A screen of crystals of four elements for a chosen transverse speed of sound

Among 16 crystals of four elements, we look for a transverse speed of sound of 2.426 km/s within 0.100 km/s. Candidates are run one after another with MACE-MPA-0 in MACE.

The candidates and their known mean atomic masses are as follows.

| candidate | structure | mean atomic mass (u) |
|---|---|---|
| CaLa2MnO6 | R-3 | 46.9 |
| CaMgHf2P4 | P4/mmm | 68.2 |
| MnCo3Si3Pb | R3 | 65.4 |
| NaLaTi2O6 | Fm-3m | 35.4 |
| Mg3Cd2Te2Se3 | R3m | 79.0 |
| TaNbSiC | Pmm2 | 78.5 |
| VW2Mo3C6 | P3m1 | 64.9 |
| LiGaNi3Cu3 | Amm2 | 55.4 |
| MgZn3Cd2O6 | Cm | 45.1 |
| Ti2Cr2AlN3 | P6_3mc | 33.6 |
| AgAu3Bi4O8 | Imm2 | 103.9 |
| ZrNbSi2O8 | I-4m2 | 30.7 |
| Na8TiSn3O12 | C2 | 32.5 |
| Hf2Ti2VN5 | C2/m | 57.4 |
| Ti3TaSi2Ge2 | Pmmm | 65.7 |
| La3TiAl2O9 | P4/mmm | 44.2 |

Among crystals of four elements, a higher mean atomic mass has mostly gone with a lower transverse speed of sound in earlier results, and the search uses this as a guide.

The first candidate is AgAu3Bi4O8, with a transverse speed of sound of 1.322 km/s. Since the result falls short, the next pick has a lower mean atomic mass: Mg3Cd2Te2Se3 at 79.0 u, yielding 1.825 km/s. The linear estimate from the last two results is a mean atomic mass of about 49.2 u. CaLa2MnO6, with 46.9 u, is nearest among those left and gives 2.623 km/s. A linear estimate based on the last two results gives a mean atomic mass of about 54.8 u. Of the remaining crystals, LiGaNi3Cu3 is closest at 55.4 u, and its result is 2.419 km/s. This crystal is the one sought, so the search ends after four runs.